This search goes through 9 crystals that contain sulfur looking for a density of 4.96 g/cm³ within 0.09 g/cm³. The density of each candidate comes from a separate rev-vdW-DF2 calculation in VASP 6.6.1. The table below lists the mean atomic mass of each candidate, which is already known.

| candidate | structure | mean atomic mass (u) |
|---|---|---|
| Au2WS4 | P-42m | 100.86 |
| CdSn5S6 | Cmm2 | 74.86 |
| Pt4Se7S | Pm | 113.76 |
| WMo2S6 | P3m1 | 63.12 |
| VSn3SeS7 | P3m1 | 59.21 |
| TaPtSnS6 | P3m1 | 76.34 |
| ZrTe2S | P2_1/m | 94.62 |
| HfTiSi2S8 | I-4m2 | 44.92 |
| FeS | P4/nmm | 43.95 |

Earlier results for crystals that contain sulfur show that those with a higher mean atomic mass mostly have a higher density. This guides which candidate to try next.

We start with Pt4Se7S, which gives 9.30 g/cm³.

Too high, so we pick a candidate with a lower mean atomic mass. HfTiSi2S8 has 44.92 u and gives 3.73 g/cm³.

The last two results, joined by a straight line, point to a mean atomic mass near 60.12 u. Running VSn3SeS7, whose mean atomic mass of 59.21 u is the nearest among those left, gives 4.44 g/cm³.

Going by a straight line through the last two points, the target should sit at a mean atomic mass of about 69.68 u. The best match still available is CdSn5S6, with 74.86 u. Its result is 4.99 g/cm³.

This crystal meets the target within the tolerance. The search took four runs in total.